Searching among crystals of space group P4/mmm for a crystal with a chosen minimum direct gap

Among 12 crystals of space group P4/mmm, one with a minimum direct gap of 1.93 eV within 0.06 eV is sought. The calculations use PBEsol in CP2K, one candidate at a time. These results rest on structures relaxed earlier with PBE.

The table gives the known mean atomic mass of every candidate.

| candidate | mean atomic mass (u) |
|---|---|
| Sr3Ti2PbO9 | 47 |
| Sr2HfTiO6 | 50 |
| TaInSn2O6 | 63 |
| La2ScAlO6 | 45 |
| ScAlBi2O6 | 59 |
| Hf2SeSF4 | 68 |
| LaTi2AgO6 | 44 |
| Sr2TaAlO6 | 48 |
| Ba2TaAlO6 | 58 |
| Ca2TaAlO6 | 38 |
| KScZr2O6 | 36 |
| Ba2YNbO6 | 55 |

Guiding the choice is a rule from earlier results for crystals of space group P4/mmm: as mean atomic mass rises, minimum direct gap mostly falls.

A first calculation on Hf2SeSF4 yields 1.10 eV. The value lies below the target. A candidate with a lower mean atomic mass is needed. Ba2YNbO6, at 55 u, gives 0.18 eV. This moved away from the target. Clearly mean atomic mass is not the only factor, as Ba2YNbO6 shows, and the search continues. Since the result is too low, KScZr2O6 is chosen next for its lower mean atomic mass of 36 u, and it gives 1.97 eV. That matches 1.93 eV closely enough, so the search stops after three runs.